The aim is to find, among 11 crystals of three elements, a crystal whose density is 9.3 g/cm³ to within 0.2 g/cm³. Candidates are calculated one after another using LDA in the unnamed plane-wave code.

For all candidates, the mean atomic mass is available in advance, as follows.

```
candidate  structure  mean atomic mass (u)
Fe2SeS         P-6m2                    56
Zn6As3P         R-3m                    65
Si12SnC3       I-4m2                    31
CoSb6Te2       P-62m                   116
NaCoO2          R-3m                    28
Ga4PN3         P-43m                    44
NbSbO4          Cmmm                    46
Sc2CoSn       P4/mmm                    67
W3MoN4        Pmn2_1                    88
MnGaCo2      Heusler                    61
Mn2CoRu         Pmmm                    67
```

For crystals of three elements, previous results indicate that the density is mostly higher where the mean atomic mass is higher. The choice of candidates is guided accordingly. W3MoN4 is calculated first. Its density is 14.8 g/cm³. The value lies above the target. Moving to a lower mean atomic mass, the next choice is NbSbO4 (mean atomic mass: 46 u), with the result 5.9 g/cm³. On a linear estimate from the last two results, a mean atomic mass of roughly 62 u is required. The nearest remaining candidate is MnGaCo2, at 61 u, which yields 9.3 g/cm³. This crystal therefore meets the requirement, and the search concludes after three runs.